# Screening crystals of space group Pmmn by formation energy

The task is to find which of 12 crystals of space group Pmmn has a formation energy of −1.401 eV/atom, to within 0.100 eV/atom. Calculations with PBE in GPAW 26.7.0 give the formation energy of one candidate at a time. Previous calculations fix the mean nearest-neighbour distance of every candidate. The table below gathers these results.

| candidate | mean nearest-neighbour distance (Å) |
|---|---|
| ZrTiGe2 | 2.67 |
| AlNi | 2.47 |
| Au3Bi | 2.94 |
| TiNbSiGe | 2.58 |
| TiNi2Ge | 2.50 |
| ZrHfGe2 | 2.76 |
| Nb2O5 | 1.85 |
| NbNi2Ge | 2.50 |
| Ta2O5 | 1.93 |
| Hf2CN | 2.28 |
| Pb2SeS | 3.02 |
| Zr2SiC | 2.38 |

Earlier results for crystals of space group Pmmn show that those with a larger mean nearest-neighbour distance mostly have a higher formation energy, and this guides the choice of the next candidate. The first candidate is TiNi2Ge, and its formation energy is −0.507 eV/atom. That is too high, so the next candidate has a smaller mean nearest-neighbour distance: Zr2SiC, at 2.38 Å. It gives −0.698 eV/atom. A straight line through the last two results puts the target at a mean nearest-neighbour distance of about 1.94 Å. Of the candidates left, Ta2O5 comes nearest with 1.93 Å, and it gives −2.811 eV/atom. From the last two results, a linear estimate places the target at a mean nearest-neighbour distance of about 2.23 Å. We choose Hf2CN, whose mean nearest-neighbour distance of 2.28 Å is nearest, and obtain −1.401 eV/atom. With this result, the search has found the crystal it looks for.